## Finding the biaxial strain in the (001) plane that gives Ga3In2Sb5 (I-4m2) a chosen density

This search asks which biaxial strain in the (001) plane gives Ga3In2Sb5 (I-4m2) a density of 5.619 g/cm³, with a tolerance of 0.006 g/cm³. The answer comes from a series of calculations with PBEsol in VASP 6.6.1. Only 0, +0.8, +1.6 and +2.4 % are available as settings for the runs, and any answer must be chosen from among them.

We begin with a first run at +2.4 %, which gives 5.497 g/cm³.
Since the result so far is too low and since stretching a crystal usually lowers its density, the sensible next step is +0.8 %. Running it gives 5.579 g/cm³.
If we draw a straight line through the two most recent results, it meets the target near +0.02 %. We therefore run at 0 %, the closest available setting, and get 5.622 g/cm³.
This is close enough to 5.619 g/cm³ to count as a match, so no further runs are needed. In total we made three runs.